Finding the thickness of a film with (100) faces that gives VO2 (P4_2/mnm) the density of states near the Fermi level I want

The aim is to locate the thickness of a film with (100) faces for which the density of states near the Fermi level of VO2 (P4_2/mnm) comes to 0.96 states/eV per atom within 0.02 states/eV per atom, using PBE in Quantum ESPRESSO. The crystal structures were relaxed beforehand with LDA. The choice is restricted to 4.5, 6.8, 9.1 and 11.3 Å, since those are the only settings at which runs can be made.

The first run, at 11.3 Å, gives 0.65 states/eV per atom.

The first run used the setting at the very end of the range, and its result was too low, so the search continued with the settings on the only side left, beginning with 9.1 Å. It gave 0.66 states/eV per atom.

The change was in the right direction, though not enough of it, so the next run continues to 4.5 Å. The result is 0.96 states/eV per atom.

That is within the tolerance of the target, so the search stops here.